The volume per atom of Ta2NbW2C5 (C2/m) as the strain along [001] under uniaxial stress is varied

This section finds the strain along [001] under uniaxial stress that gives Ta2NbW2C5 (C2/m) a volume per atom of 10.684 Å³, within 0.004 Å³. All runs used PET-OMAD-S as implemented in UPET. Only -1.5, -0.75, 0, +0.75 and +1.5 % are available as settings for the runs.

At +0.75 %, the result is 10.714 Å³. It is known that stretching a crystal usually gives it more volume. The result so far was too high, so the next setting was 0 %. This gave 10.696 Å³. The linear estimate is -0.50 %. The nearest setting we can use is -0.75 %. It gives 10.674 Å³. No available setting reaches 10.684 Å³ within the tolerance. The two neighbouring settings -0.75 % and 0 % give results on either side of it. Of these, -0.75 % is closer, with 10.674 Å³. Linear interpolation places the target at about -0.41 %.